We run FLEUR MaX-R8.1 with LDA on AlBN2 (P-4m2) and change the biaxial strain in the (001) plane until the band gap lands on 2.66 eV, within 0.01 eV. The geometry comes from another method: we relax each crystal structure with PBEsol before computing anything else. The settings we can actually compute are 0, +1.5, +3 and +4.5 %, and that is the full list.

We start at 0 % and get 2.96 eV. Starting at an end of the range, we get a value that is too high. That leaves one direction to search in. +1.5 % comes next and gives 2.85 eV. The linear estimate from the last two runs puts the target at about +4.1 %. So we go to +4.5 %, the nearest setting we have, which gives 2.66 eV. That falls inside the tolerance around the target, and we are done after three runs.

Let's put every run in one table, in the order we made them.

| strain (%) | band gap (eV) |
|---|---|
| 0 | 2.96 |
| 1.5 | 2.85 |
| 4.5 | 2.66 |